Which of 12 crystals of space group Cmmm has a Young's modulus of 50.52 GPa, within 10.00 GPa? The Young's modulus is calculated for one candidate at a time with SevenNet-l3i5 in SevenNet.

The candidates and their volume per atom, as found in earlier calculations, are as follows.

\begin{tabular}{lr}
\hline
candidate & volume per atom (Å³) \\
\hline
IrSnO4 & 11.90 \\
SnSiO4 & 10.15 \\
NbSiO4 & 10.03 \\
MgZnF4 & 11.77 \\
TiSiO4 & 9.33 \\
AlCoCu2 & 12.23 \\
In4SbAs3 & 25.07 \\
MnAl4Co2Ni & 12.11 \\
ThLaPt4Si4 & 18.37 \\
Hf2Ag & 20.45 \\
Sc4Al2GaInN8 & 10.84 \\
Y3TaO7 & 13.83 \\
\hline
\end{tabular}

In earlier results for crystals of space group Cmmm, volume per atom and Young's modulus have mostly moved in opposite directions, a larger volume per atom going with a lower Young's modulus. This helps decide which candidate to try. For the first candidate, TiSiO4, the result is 335.17 GPa. Since the value is too high, the search turns to a larger volume per atom, choosing Hf2Ag (20.45 Å³). It gives 63.00 GPa. The result is above the target. The next candidate, In4SbAs3, has a larger volume per atom of 25.07 Å³ and gives 47.42 GPa. That matches the target of 50.52 GPa, and the search stops with this crystal.